# Matching a desired formation energy across crystals of space group P4/mmm

The aim is to identify one of 8 crystals of space group P4/mmm with a formation energy of −2.67 eV/atom, accurate to 0.10 eV/atom, and HSE06 calculations in the unnamed code are carried out candidate by candidate.

For each of the candidates, the mean nearest-neighbour distance has already been calculated in earlier work, and these values are collected in the table below.

| candidate | mean nearest-neighbour distance (Å) |
|---|---|
| Ba2TiRuO6 | 2.1444 |
| CeSnO4 | 2.2439 |
| SrSc2HfO6 | 2.1208 |
| Pb2SeS | 3.0359 |
| SrSc2ZrO6 | 2.1240 |
| Ba3ZnP2O | 2.4860 |
| AlInIr6 | 2.6964 |
| Ti2AlAuO6 | 2.0155 |

Earlier results for crystals of space group P4/mmm show that those with a larger mean nearest-neighbour distance mostly have a higher formation energy, and this trend guided the choice of candidates.

The search starts with Pb2SeS, for which the calculation gives −0.58 eV/atom. The value lies above the target, which points to a candidate whose mean nearest-neighbour distance is smaller. For CeSnO4, with 2.2439 Å, the result is −2.41 eV/atom. A straight line through the last two results puts the target at a mean nearest-neighbour distance of about 2.1314 Å. Of the remaining candidates, SrSc2ZrO6 comes nearest with 2.1240 Å, and it gives −2.98 eV/atom. A straight line through the last two points indicates a mean nearest-neighbour distance of about 2.1892 Å, and Ba2TiRuO6, whose mean nearest-neighbour distance of 2.1444 Å is the nearest among the rest, returns −2.53 eV/atom. After four runs, the search ends without a match. Both the accumulated results and the selection rule point to a mean nearest-neighbour distance between 2.1240 Å and 2.1444 Å for the sought crystal, but no remaining candidate lies in this range, and the nearest result, −2.53 eV/atom, belongs to Ba2TiRuO6.